Screening of crystals that contain sodium for a target volume per atom

The aim of this search is to identify, among 11 crystals that contain sodium, one whose volume per atom equals 13.0 Å³ to within 0.6 Å³. Each candidate was calculated individually with VASP at the r2SCAN level. For all candidates, the mean atomic mass is available beforehand, as listed below.

| candidate | structure | mean atomic mass (u) |
|---|---|---|
| KNaAlGaTe4 | I222 | 84 |
| NaScS2 | R-3m | 33 |
| NaTlO | P6_3mc | 81 |
| NaAsSe2 | R-3m | 64 |
| NaInO2 | I-42d | 42 |
| NaBiTe2 | Fdd2 | 122 |
| Na2BrCl | P4/nmm | 40 |
| NaInSe2 | I-42d | 74 |
| NaMoF6 | Fm-3m | 29 |
| Na2MgSiO4 | C222_1 | 20 |
| NaHg | CsCl type | 112 |

Previous results for crystals that contain sodium show a general tendency for the volume per atom to be larger when the mean atomic mass is higher, and candidates were chosen with this in mind.

1. The first candidate is NaBiTe2, for which the volume per atom comes out at 33.6 Å³.
2. Being above the target, this result points to a lower mean atomic mass. Na2MgSiO4, with 20 u, was therefore calculated next and gives 12.7 Å³.

This crystal is therefore the one sought, and the search ends here.